**Search among crystals of space group C2 that contain arsenic for a crystal with a prescribed band gap**

We sought which of 10 crystals of space group C2 that contain arsenic has a band gap of 0.49 eV, within 0.09 eV, calculating the band gap one candidate at a time with PBEsol in VASP.

Table entries below give the mean nearest-neighbour distance of each candidate as known from earlier calculations.

```
candidate	mean nearest-neighbour distance (Å)
Cd2Sn2AsP3	2.540
AlGa2SbAs2	2.490
KCrAs2S7	2.303
Mg2Hg2GePb3As8	2.580
B3AsO6	1.415
MgCdAs2O7	1.785
In5As3N2	2.315
Zn2Si2As3P	2.326
Zn2Si2AsP3	2.290
Al2GaIn2As5	2.491
```

In earlier results for crystals of space group C2 that contain arsenic, crystals with a larger mean nearest-neighbour distance mostly had a smaller band gap, which guides the selection here.

The first candidate is MgCdAs2O7, with a calculated band gap of 2.23 eV.

Being too high, this led us to a candidate with a larger mean nearest-neighbour distance, namely Zn2Si2AsP3 (2.290 Å), for which the calculation gives 1.10 eV.

On a linear estimate from the two most recent results, the target corresponds to a mean nearest-neighbour distance near 2.563 Å. The closest remaining candidate is Mg2Hg2GePb3As8, at 2.580 Å. Its result is 0.00 eV.

On a linear estimate, the target should be met at a mean nearest-neighbour distance near 2.451 Å. AlGa2SbAs2, with a mean nearest-neighbour distance of 2.490 Å, is the nearest of the remaining crystals and gives 0.49 eV.

As this value agrees with 0.49 eV within the tolerance, this is the crystal sought, and the search ends here.